The goal is an in-plane stress of 3.8 GPa for FeNi4Pt (P3m1), within 0.4 GPa. We vary the biaxial strain in the (0001) plane and calculate with PET-OMat-S in UPET 0.3.1. Calculations are available only at -1, -0.5, +0.5 and +1 %.

The first run, at −0.5 %, gives −2.0 GPa.

So far the value is too low. The next setting is +1 %, chosen because more stretching needs more tensile stress. It gives 3.7 GPa.

It matches the target of 3.8 GPa within the tolerance. No further runs are needed.